The goal is a band gap of 0.52 eV, to within 0.06 eV, among 8 crystals that contain indium. Candidates are calculated one after another with PW91 in Quantum ESPRESSO. All crystal structures had been relaxed with PBEsol before these calculations.

The table gives the known mean atomic mass of every candidate.

```
candidate	structure	mean atomic mass (u)
AlGaIn2N4	I-4	47.80
InAlN2	P3m1	42.45
Al4GaInP6	C222	39.86
AlIn2AsN2	P3m1	59.93
Y2In	P6_3/mmc	97.54
ScInN2	R3m	46.95
GaInN2	P4/mmm	53.14
ScAlInN3	P3m1	38.13
```

Guide for the choice: in earlier results for crystals that contain indium, the band gap was mostly smaller where the mean atomic mass was higher. We start with GaInN2 and obtain 0.00 eV. The value falls short of the target, so the next candidate has a lower mean atomic mass. ScAlInN3, at 38.13 u, gives 1.71 eV. A straight line through the last two results gives a target mean atomic mass of about 48.58 u. AlGaIn2N4, at 47.80 u, is the closest one left and yields 0.97 eV. The search for the target of 0.52 eV ends without a result. Based on the results and the guiding rule, the mean atomic mass should be between 47.80 u and 53.14 u. None of the untried candidates has a value there. The best result was 0.97 eV, for AlGaIn2N4.